Selecting one of the crystals of space group P4mm that contain platinum by density

This section searches 14 crystals of space group P4mm that contain platinum for one with a density of 13.203 g/cm³ within 0.200 g/cm³. Each candidate's density is calculated in turn with PET-OMat-S, using UPET.

Each candidate's mean atomic mass is known beforehand and is given in the table below.

```
candidate    mean atomic mass (u)
MnFeNiPt                    91.14
CuPtIrRu                   137.98
MnNi3Pt4                   126.42
Fe5Co6NiPt2                 77.26
TiPtRuW                    131.96
NiPd3PtSi5                  71.35
MnFe6NiPt2                  83.89
MnFe2Ni5Pt4                103.37
CrFeNiPt                    90.40
MnFe3Pd2Pt2                103.18
Ni2PdPt                    104.72
CoNiPd2Pt2                 120.10
CoNiPdPt                   104.78
Fe2CoNi2Pt5                126.34
```

Among crystals of space group P4mm that contain platinum, a higher mean atomic mass has mostly gone with a higher density in earlier results. This trend is used to choose which candidate to try. A first calculation, for CuPtIrRu, returns 16.338 g/cm³. This is too high, so a crystal with a lower mean atomic mass comes next: CoNiPdPt, whose mean atomic mass is 104.78 u. It gives 13.083 g/cm³. CoNiPdPt meets the target with 13.083 g/cm³, after two runs.